# Screening of crystals that contain bromine for a target effective hole mass

Which of 13 crystals that contain bromine has an effective hole mass of 0.79 mₑ, within 0.06 mₑ, is determined by calculating the effective hole mass for one candidate at a time with PBE+D3 in SIESTA. For each candidate, the band gap has been obtained in earlier calculations. The values are as follows.

```json
[
  {"candidate": "RbBr", "structure": "rock salt", "band gap (eV)": 4.29},
  {"candidate": "KLi3Br4", "structure": "Pm-3m", "band gap (eV)": 4.30},
  {"candidate": "Cs2BaSnBr5Cl", "structure": "Amm2", "band gap (eV)": 1.89},
  {"candidate": "LiAuIBr", "structure": "P3m1", "band gap (eV)": 0.88},
  {"candidate": "BiSBr", "structure": "Pnma", "band gap (eV)": 1.75},
  {"candidate": "AuBr", "structure": "P4_2/ncm", "band gap (eV)": 1.45},
  {"candidate": "K2SnPbBr6", "structure": "P4/mmm", "band gap (eV)": 0.88},
  {"candidate": "Ag2BrF", "structure": "P4/nmm", "band gap (eV)": 0.59},
  {"candidate": "K3LiBr4", "structure": "Pm-3m", "band gap (eV)": 4.09},
  {"candidate": "Cs2SnPbBr5Cl", "structure": "Amm2", "band gap (eV)": 0.92},
  {"candidate": "Mg4CBr4", "structure": "I4/mmm", "band gap (eV)": 1.03},
  {"candidate": "Bi2IBr", "structure": "Cm", "band gap (eV)": 0.34},
  {"candidate": "BaCaBr2F2", "structure": "R3m", "band gap (eV)": 5.01}
]
```

Among crystals that contain bromine, a larger band gap has mostly gone with a larger effective hole mass in earlier results. The choice of candidate is guided by this.

A value of 0.09 mₑ is calculated for the first candidate, K2SnPbBr6. A larger band gap is sought because the last value is too low. The candidate K3LiBr4 (4.09 eV) is taken and gives 1.25 mₑ. As the last value lies above the target, BiSBr, with a smaller band gap of 1.75 eV, follows. It yields 0.96 mₑ. A smaller band gap is sought because the last value is too high. The candidate Mg4CBr4 (1.03 eV) is taken and gives 0.40 mₑ. By linear estimate, the target corresponds to a band gap of about 1.53 eV. The next candidate is therefore AuBr, whose band gap is 1.45 eV. It gives 0.75 mₑ. This crystal is therefore the one sought, and the search ends after five runs.